For Pt6Si2Ge (P-6), the biaxial strain in the (0001) plane giving a volume per atom of 15.07 Å³, with a tolerance of 0.02 Å³, was searched for. The calculations were carried out at the PET-OMat-S level using UPET. No runs can be carried out except at -1.5, 0, +1.5 and +3 %.

The search was started at 0 %. The result was 15.19 Å³. A value that is too high has been obtained up to this point. Since stretching a crystal usually gives it more volume, the setting -1.5 % is selected next, and the result is 15.06 Å³. The tolerance is met, and the search is concluded with two runs in total.